Our candidates are 11 crystals that contain zinc. The goal is a band gap of 1.0 eV, within 0.1 eV. Each calculation uses r2SCAN in GPAW and covers one crystal. The structures used here come from an earlier relaxation with PBEsol. Here is the mean atomic mass of each candidate. These values are already known.

\begin{tabular}{lrr}
\hline
candidate & structure & mean atomic mass (u) \\
\hline
Mg3ZnSe3S & Amm2 & 51 \\
ZnO & rock salt & 41 \\
ZnPt & P2\_13 & 130 \\
Sr2ZnTeO6 & I4/m & 46 \\
ZnCdF4 & Cmmm & 42 \\
Zn2TeSe & Cm & 84 \\
YZn & CsCl type & 77 \\
Zn2TeS & P4/mmm & 73 \\
ZnCoTe2 & R-3m & 95 \\
MgZnSi2O6 & R3 & 24 \\
ZnCd2Te3 & I-4m2 & 112 \\
\hline
\end{tabular}

To choose, we use what earlier results show for crystals that contain zinc. Those with a higher mean atomic mass mostly have a smaller band gap. Our first calculation is for ZnCoTe2. It gives 0.0 eV. This is too low, so we go to a crystal with a lower mean atomic mass. That is Zn2TeS, with 73 u. Its result is 0.0 eV. We are below the target. So we look for a lower mean atomic mass. Mg3ZnSe3S, at 51 u, gives 1.8 eV. So far the results point to a window. The wanted crystal should have its mean atomic mass between 51 u and 73 u. That follows from the data and from the rule we searched by. But no untried candidate sits in that window, so the search closes empty. Closest so far: Mg3ZnSe3S, with 1.8 eV.